We have 9 crystals that contain antimony to choose from. We want one with an effective hole mass of 0.9 mₑ, give or take 0.1 mₑ. Each candidate is calculated in turn with LDA in Quantum ESPRESSO 7.5. The geometry of each crystal was relaxed earlier, using PBEsol. We already know the band gap of each candidate from earlier calculations:

```
candidate,band gap (eV)
Cs3Sb2Cl9 (P321),2.150
Al6SbAs4P (Cm),1.139
Al2SbAs (F-43m),0.359
B3SbP2 (I-4m2),0.437
CsSb2Se4 (P-1),0.796
Al5SbAs4 (R3m),0.541
Li2TaSbO6 (R3),3.088
Rb3Sb2Cl9 (P321),2.207
B6SbAsP4 (C222),0.738
```

Earlier results give us a rule of thumb for crystals that contain antimony. When the band gap is larger, the effective hole mass is mostly larger too. This guides which candidate we try. The first candidate is Li2TaSbO6. Its effective hole mass comes out as 2.1 mₑ. The result is too high. We move to a smaller band gap and take Al6SbAs4P (1.139 eV). It gives 0.2 mₑ. Draw a straight line through the last two results. It reaches the target near a band gap of 1.857 eV. The closest remaining candidate is Cs3Sb2Cl9 (2.150 eV), and it gives 0.9 mₑ. So the search ends here, after three runs. This is the crystal we wanted.